### Searching films that contain scandium for a given ionisation energy

I wanted one of 9 films that contain scandium with an ionisation energy of 6.597 eV, within 0.100 eV. The candidates were calculated one by one with PBE in GPAW 26.7.0. Earlier calculations give the following band gap for the candidates:

| candidate | crystal structure | film | band gap (eV) |
|---|---|---|---|
| Sc2AlInN4(010) | C2/m | 4.8 Å | 0.296 |
| ScAlAs2(11-20) | R-3m | 7.6 Å | 0.152 |
| Sc4InN5(010) | Immm | 4.6 Å | 1.077 |
| ScInS3(10-10) | P6_3/mmc | 7.2 Å | 1.073 |
| Cs2KScCl6(110) | Fm-3m | 15.7 Å | 3.797 |
| LiScS2(11-20) | R-3m | 3.7 Å | 2.895 |
| ScCoTe(110) | half-Heusler | 4.3 Å | 0.198 |
| Sc2AlIn2N5(010) | Imm2 | 6.9 Å | 0.887 |
| ScN(001) | rock salt | 6.8 Å | 0.190 |

For films that contain scandium, earlier results suggest that those with a larger band gap mostly have a higher ionisation energy too. That helps narrow down which candidate to try.

I started with ScAlAs2(11-20), which gives 4.280 eV. Since the result is below the target, I picked a crystal with a larger band gap, LiScS2(11-20) with 2.895 eV, and got 6.258 eV. Going by a straight line through the last two results, the target sits at roughly 3.365 eV in band gap. Next is Cs2KScCl6(110) (3.797 eV), the closest match left, at 6.528 eV. This one meets the target of 6.597 eV, so the search ends here after three runs.